Which of 9 crystals of space group P-6m2 that contain palladium has a density of states near the Fermi level of 0.18 states/eV per atom, within 0.01 states/eV per atom? The density of states near the Fermi level is calculated with PBEsol in GPAW 26.7.0, one candidate at a time.

Earlier calculations give the following values of volume per atom for the candidates:

| candidate | volume per atom (Å³) |
|---|---|
| Pd4SiGe | 14.3 |
| Pd3Ge2 | 16.2 |
| InCuPd2 | 17.4 |
| Pd4GeSn | 15.6 |
| Au3Pd3Sn2 | 17.1 |
| NiPd2IrGe2 | 13.9 |
| Ag3Pd | 16.1 |
| CoNiPd2Ge2 | 12.9 |
| TiNiPd2Ge2 | 14.2 |

The choice is guided by earlier results for crystals of space group P-6m2 that contain palladium: where the volume per atom is larger, the density of states near the Fermi level is mostly lower.

1. For NiPd2IrGe2, the first candidate, the density of states near the Fermi level is 0.49 states/eV per atom.
2. The result is too high, so Au3Pd3Sn2 follows, with a larger volume per atom of 17.1 Å³. It yields 0.48 states/eV per atom.
3. Since the value is too high, the search moves to a larger volume per atom: InCuPd2 (17.4 Å³), giving 0.18 states/eV per atom.

The result is within the tolerance, and this crystal is the one sought.